Selecting from crystals that contain zinc by formation energy

Given 8 crystals that contain zinc, we look for one whose formation energy equals −1.0088 eV/atom within 0.0700 eV/atom, calculating candidates one by one with PBEsol in Quantum ESPRESSO 7.5. The table lists the volume per atom of every candidate, taken from earlier calculations.

```
candidate	volume per atom (Å³)
ZnAlAu (half-Heusler)	17.9
Y3ZnTl2 (P-3m1)	24.7
Zn2GaAgO4 (P2/m)	11.2
Na6ZnSe2S2 (Cmc2_1)	22.6
ZrZnSeO2 (P4/mmm)	17.8
ZnSiO3 (Pnma)	8.3
ZnIn2SiO6 (P4/mmm)	10.2
Mg3ZnGe2O8 (R-3m)	10.2
```

For crystals that contain zinc, earlier results indicate that the formation energy is mostly higher where the volume per atom is larger. The choice of candidates follows this trend.

1. We begin with Mg3ZnGe2O8 and obtain −2.2081 eV/atom.
2. This is too low, so a crystal with a larger volume per atom is tried next: Na6ZnSe2S2, whose volume per atom is 22.6 Å³. It gives −1.0238 eV/atom.

The result meets the target of −1.0088 eV/atom, so this is the crystal that was looked for.